In this exercise, we look for the biaxial strain in the (111) plane at which MnIrSb (half-Heusler) has a density of 10.97 g/cm³, to within 0.01 g/cm³. The calculations use PBEsol in GPAW. The available runs cover 0, +0.75, +1.5 and +2.25 %, and no other settings.

Starting at +0.75 %, we obtain 11.13 g/cm³. So far the value is too high. Since stretching a crystal usually lowers its density, the next run uses +2.25 %, which gives 10.97 g/cm³. This is within the tolerance, so the search ends here.